Goal: find among 8 crystals of space group P31m one with a minimum direct gap of 0.6 eV within 0.1 eV. Candidates are calculated one after another using PBE+D3(BJ) in VASP. Table of formation energies, one per candidate, from earlier calculations:

| candidate | formation energy (eV/atom) |
|---|---|
| Ca6P3Br2Cl | -1.67 |
| Sb2I3Cl3 | -0.79 |
| Ca6As3Br2Cl | -1.64 |
| Ga6In6TeSe9S2 | -0.49 |
| Hf3SeS5 | -1.64 |
| Ga3In9TeSe6S5 | -0.50 |
| Ca6Sb3Br2Cl | -1.46 |
| Ca6Bi3Br2Cl | -1.35 |

For crystals of space group P31m, earlier results link formation energy and minimum direct gap. A higher formation energy mostly means a smaller minimum direct gap. The next candidate is chosen on that basis. Candidate 1 is Ca6As3Br2Cl. The calculated minimum direct gap is 1.9 eV. Too high. So the next pick has a higher formation energy. Ga3In9TeSe6S5, with -0.50 eV/atom, gives 0.6 eV. This crystal fits. The search is complete after two runs.